We seek, among 11 films with (100) faces, one with an ionisation energy of 7.132 eV (tolerance 0.200 eV). Candidates are calculated one by one with PBE0@PBE in GPAW 26.7.0. All structures were first relaxed using LDA. The following table lists the band gap for each candidate, taken from earlier calculations.

```
candidate        crystal structure    film  band gap (eV)
ZrHfO4(100)                   Pmmn   7.1 Å          6.138
Li2Bi2Se3S(100)               Imm2   8.4 Å          1.833
CO2(100)                  P4_12_12   9.9 Å          7.283
InHO2(100)                  Pmn2_1   8.1 Å          4.095
SiGeO4(100)                 Pmn2_1   5.5 Å          5.735
Al2InAs3(100)                I-4m2   8.2 Å          2.349
HfGeO4(100)                   Cmmm  12.9 Å          3.839
HfO2(100)                 P4_2/nmc   5.3 Å          4.826
LiAgS(100)                    Cmcm   4.5 Å          4.127
AlGaO3(100)                   C2/m  11.5 Å          5.905
Ga2InAs3(100)                 Imm2   6.1 Å          1.513
```

Among films with (100) faces, a larger band gap has mostly gone with a higher ionisation energy in earlier results, and we use this to choose.

1. Starting with LiAgS(100), the calculated ionisation energy is 6.683 eV.
2. Since the value falls short of the target, we choose a larger band gap: HfO2(100) (4.826 eV), which gives 5.990 eV.
3. The result for HfO2(100) moved away from the target, against the rule of thumb, so the band gap is not all that counts. The search continues. Since the value falls short of the target, we choose a larger band gap: ZrHfO4(100) (6.138 eV), which gives 7.263 eV.

The result agrees with the target of 7.132 eV within the tolerance, so this is the crystal sought.